Goal: find the biaxial strain in the (0001) plane that gives SiGe4Sn3 (P3m1) a volume per atom of 28.564 Å³, to within 0.030 Å³. Method: PBE in CP2K. Only 0, +0.5, +1 and +1.5 % can be used as settings.

The first run is at 0 %. It gives 28.323 Å³.

The current result is too low. We know that stretching a crystal usually gives it more volume. So we move to +0.5 %. The result there is 28.555 Å³.

This meets the target of 28.564 Å³. The search took two runs.